## ZrHf3O8 (P-42m): choosing the biaxial strain in the (001) plane to obtain a given volume per atom

Calculations with UPET 0.3.1, using PET-MAD-S 1.6, are employed to determine the biaxial strain in the (001) plane at which the volume per atom of ZrHf3O8 (P-42m) equals 11.250 Å³ to within 0.010 Å³. Calculations are, however, available only at -0.5, 0, +0.5 and +1 %, so the answer must be drawn from these settings alone.

A first calculation at -0.5 % produces 11.074 Å³. It is known that stretching a crystal usually gives it more volume. As the result obtained so far is too low, the search moves accordingly to 0 %, where the value is 11.164 Å³.

A linear estimate from the last two points places the target near +0.48 %, so the next run is at +0.5 %, the closest setting available. It gives 11.251 Å³. As this is within the tolerance of the target, the search is complete, having required three runs in all.

For reference, every run is gathered in the following table, arranged in the order in which it was made.

```
strain (%)	volume per atom (Å³)
-0.5	11.074
0	11.164
0.5	11.251
```